I looked for the strain along [010] under uniaxial stress at which the minimum direct gap of Sc2GeTe3Se (Imm2) reaches 0.551 eV, within 0.005 eV, by calculating it with r2SCAN in GPAW. Only -1.6, -0.8, 0, +0.8 and +1.6 % can be used as settings.

A first run at 0 % results in 0.575 eV. The value is too high. Since one run alone does not indicate the direction, I tried -1.6 % next and obtained 0.519 eV.

A straight line through the last two runs reaches the target at about -0.69 %. The nearest available setting is -0.8 %, which gives 0.550 eV. This meets the target: at -0.8 %, the value is 0.550 eV.